The search concerns 15 crystals of the Cu3Au type. The aim is to find one with an elastic constant C12 of 83 GPa ± 7 GPa, calculating the candidates one at a time with PBE in VASP 6.6.1. The mean nearest-neighbour distance of each candidate is known from earlier calculations and is listed below.

\begin{tabular}{lr}
\hline
candidate & mean nearest-neighbour distance (Å) \\
\hline
InCd3 & 3.2395 \\
FeIr3 & 2.7059 \\
HfIr3 & 2.8028 \\
InFe3 & 2.6945 \\
FeNi3 & 2.5050 \\
ZnAg3 & 2.8905 \\
AuSn3 & 3.2841 \\
MgAg3 & 2.9423 \\
Pd3Pt & 2.7883 \\
NiCu3 & 2.5445 \\
GaNi3 & 2.5348 \\
FeCo3 & 2.5044 \\
GaFe3 & 2.5852 \\
YAl3 & 3.0113 \\
Ag3Hg & 2.9919 \\
\hline
\end{tabular}

Previous results for crystals of the Cu3Au type relate the two properties. Those with a larger mean nearest-neighbour distance mostly have a lower elastic constant C12, and this directs the choice. For the first candidate, YAl3, the calculated elastic constant C12 is 37 GPa. This is too low, so a crystal with a smaller mean nearest-neighbour distance is next: HfIr3, with 2.8028 Å. It gives 212 GPa. Joining the last two results by a straight line gives a mean nearest-neighbour distance of about 2.9565 Å for the target. MgAg3, whose mean nearest-neighbour distance is 2.9423 Å, is the nearest remaining choice and gives 69 GPa. A straight line through the last two results puts the target at a mean nearest-neighbour distance of about 2.9286 Å. Of the remaining candidates, ZnAg3 is nearest, with 2.8905 Å. It gives 81 GPa. This crystal fulfils the condition. The search ends after four runs.